## Choosing the biaxial strain in the (0001) plane that gives ZrHf2S6 (R-3) a wanted minimum direct gap

At which biaxial strain in the (0001) plane does the minimum direct gap of ZrHf2S6 (R-3) come to 1.393 eV, within 0.004 eV? This is answered with calculations in FLEUR, using LDA. All structures had already been relaxed with PBE+D3(BJ). This is a different method from the one used for the values. Runs can be carried out at -1, 0, +1 and +2 % and at no other settings.

The first setting tried is +1 %. The calculation gives 1.380 eV. This value is too low. One run does not show which way to go. A second run is therefore made at -1 %. It gives 1.292 eV. The value moved away from the target. We therefore try +2 %, in the opposite direction. This gives 1.391 eV. The result lies within the tolerance. The search took three runs in total.